Finding the biaxial strain in the (001) plane that gives GaInP2 (P-4m2) the wanted mean nearest-neighbour distance

For GaInP2 (P-4m2), the mean nearest-neighbour distance should come to 2.4443 Å, within 0.0020 Å, and the task is to find the biaxial strain in the (001) plane that does this. Calculations are made with PBEsol in VASP. Runs are possible only at the following settings: -1.5, 0, +1.5 and +3 %.

Starting at 0 %, the calculation gives 2.4165 Å.

The value so far is too low. Since stretching a crystal usually moves its atoms apart, the next run moves to +3 %, which gives 2.4432 Å.

This lies within the tolerance of the target, so the search ends here.